Which of 12 crystals of space group Cm has a density of 8.9 g/cm³? A deviation of up to 0.2 g/cm³ is accepted. The density is computed with PBEsol in VASP 6.6.1, for one crystal after another.

For all candidates, the mean atomic mass is known in advance. It is listed in the following table.

```
candidate      mean atomic mass (u)
Zn2Cd9HgS12                    72.0
Ba2MgInSiGe                    85.8
Sn3Pb3TeSe2S3                 113.3
MnCr2CoB2                      39.9
HfTiV2O8                       38.0
Pt3W2Ge                       170.9
GaIn4Sb4P                     104.7
InBiO3                         74.4
AlIn4P5                        64.1
HfSi3SnC3                      52.2
YAl3PN3                        30.4
Nb2V2N5                        39.7
```

Earlier results for crystals of space group Cm show that those with a higher mean atomic mass mostly have a higher density. This guides the choice of candidates.

The search begins with YAl3PN3, which gives a density of 3.6 g/cm³. This result is too low. The next candidate therefore has a higher mean atomic mass. It is Ba2MgInSiGe, with a mean atomic mass of 85.8 u. Its result is 4.7 g/cm³. The value is too low. Sn3Pb3TeSe2S3 is calculated next, because its mean atomic mass of 113.3 u is higher. The result is 7.0 g/cm³. The value falls short of the target. A crystal with a higher mean atomic mass is chosen next: Pt3W2Ge, at 170.9 u. It gives 18.9 g/cm³. No crystal meeting the target of 8.9 g/cm³ was found. The search rule and the computed results narrow the mean atomic mass to the range from 113.3 u to 170.9 u. None of the candidates not yet computed lies within that range. The closest computed value was 7.0 g/cm³, for Sn3Pb3TeSe2S3.